## Finding the pressure at which Cu6Pt (R-3m) has the desired density

This search concerns Cu6Pt (R-3m): which pressure brings its density to 11.901 g/cm³, within 0.030 g/cm³? Each run is a calculation with PET-OMAD-S in UPET 0.3.1. Runs can be carried out at the following settings only: 0, 2.5, 5 and 10 GPa.

The initial run at 0 GPa gives a value of 11.308 g/cm³. The value obtained is too low. Physically, pressure raises the density. The search accordingly proceeds to 2.5 GPa, with a result of 11.473 g/cm³. Drawing a straight line through the last two results places the target at about 9.0 GPa. The run is made at 10 GPa, the nearest setting, and gives 11.919 g/cm³. The target is 11.901 g/cm³, and this result falls within the tolerance. The search ends after three runs.